Using PET-OMat-S in UPET 0.3.1, we search for the strain along [001] under uniaxial stress at which Si (diamond) has a mean nearest-neighbour distance of 2.364 Å, to within 0.001 Å. Calculations are available only at -2, -1, 0, +1 and +2 %.

A first run at 0 % returns 2.367 Å. The value so far is too high. Since stretching a crystal usually moves its atoms apart, the next run used -1 %, which gave 2.364 Å. The target of 2.364 Å is thus met within the tolerance, and the search stops here.